Which of 11 crystals of space group Fm-3m has a Debye temperature of 568.57 K, within 10.00 K? Candidates are calculated one after another with rigid-ion Morse in LAMMPS 22 Jul 2025.

The table lists the candidates with their known mean atomic masses.

| candidate | mean atomic mass (u) |
|---|---|
| Ba2TiSnO6 | 53.7 |
| Ca2TiSnO6 | 34.3 |
| SrCaTi2O6 | 31.9 |
| Ca6GeO8 | 29.4 |
| Sr6GeO8 | 48.4 |
| Ba6GeO8 | 68.3 |
| Ba2ZrSnO6 | 58.1 |
| Ba2ZrTiO6 | 51.0 |
| Sr6SnO8 | 51.5 |
| BaCaSn2O6 | 51.1 |
| BaSrTi2O6 | 41.7 |

Within crystals of space group Fm-3m, earlier results link a higher mean atomic mass to a lower Debye temperature in most cases, which guides the choice of candidates.

The first candidate is Ba6GeO8, with a Debye temperature of 306.61 K. Since the result falls short of the target, BaSrTi2O6 follows, its mean atomic mass being lower at 41.7 u. The result is 580.38 K. With the result too high, Sr6GeO8 is chosen for its higher mean atomic mass of 48.4 u. It returns 398.97 K. After three runs, the search ends without a match. The guiding rule and the values obtained place the mean atomic mass of the wanted crystal between 41.7 u and 48.4 u, yet no candidate left untried has a value in this interval. Closest was BaSrTi2O6, with 580.38 K.